# Matching a wanted Debye temperature within crystals that contain gallium

Search over 16 crystals that contain gallium for a Debye temperature of 396.37 K, within 10.00 K. One PET-MAD-S 1.6+D3(BJ) calculation per candidate, run in UPET. From earlier calculations, the mean nearest-neighbour distance of each candidate is known:

<table>
<tr><th>candidate</th><th>mean nearest-neighbour distance (Å)</th></tr>
<tr><td>GaInAs2 (Amm2)</td><td>2.4965</td></tr>
<tr><td>Ga6In6Sb9As2P (P1)</td><td>2.5731</td></tr>
<tr><td>Sc4GaN5 (R3m)</td><td>2.0457</td></tr>
<tr><td>Ga3In3Sb2N4 (Cm)</td><td>2.1258</td></tr>
<tr><td>Ga2Cu2SeS3 (C2)</td><td>2.2882</td></tr>
<tr><td>Ga6Cu2As3PTe4 (Fmm2)</td><td>2.4639</td></tr>
<tr><td>Sc4AlGa3N8 (Cm)</td><td>2.1359</td></tr>
<tr><td>GaRu2P (P2_1)</td><td>2.3132</td></tr>
<tr><td>AlGa4Sb5 (I-4)</td><td>2.6455</td></tr>
<tr><td>AlGaIn2As2P2 (Fmm2)</td><td>2.4437</td></tr>
<tr><td>GaP (wurtzite)</td><td>2.3462</td></tr>
<tr><td>Ga3In3WO12 (R3)</td><td>1.9390</td></tr>
<tr><td>AlGa4Sb5 (R3m)</td><td>2.6440</td></tr>
<tr><td>Ga3In2SbAs4 (I-4m2)</td><td>2.5323</td></tr>
<tr><td>AlGa3TlN5 (R3m)</td><td>1.9446</td></tr>
<tr><td>GaAgSe2 (I-42d)</td><td>2.4665</td></tr>
</table>

For crystals that contain gallium, earlier results link mean nearest-neighbour distance and Debye temperature: where the mean nearest-neighbour distance is larger, the Debye temperature is mostly lower. This sets the order of the search.

First candidate: Ga6In6Sb9As2P, Debye temperature 234.62 K.

Below target. Next is GaRu2P, with a smaller mean nearest-neighbour distance of 2.3132 Å: 403.65 K.

This crystal matches the target within the tolerance, which ends the search after two runs.